This search went through 15 crystals of space group P6_3/mmc to find one with an electronic permittivity of 4.63, within 0.20, with the electronic permittivity obtained for each candidate in turn from PBEsol calculations in Quantum ESPRESSO 7.5. Earlier calculations had given the band gap for every candidate. The values were as follows.

```
candidate  band gap (eV)
Li3Sb               0.40
LaSeF               1.57
Na2S                1.69
KLiTe               2.39
LiNbO2              1.67
LaScO3              3.25
AlCuO2              1.95
AgBiO2              0.59
LaAlO3              3.36
YAgO2               2.60
KO                  2.28
GaCuO2              0.95
LiBC                0.78
YAuO2               2.61
K2S                 2.22
```

Earlier results for crystals of space group P6_3/mmc showed that those with a larger band gap mostly had a lower electronic permittivity, and this guided the choice of candidates.

The calculation for the first candidate, LaAlO3, gave 4.08.

Because the last result was too low, LaScO3, with a smaller band gap of 3.25 eV, was calculated next and gave 4.47.

This was the crystal we had been looking for, and the search ended there.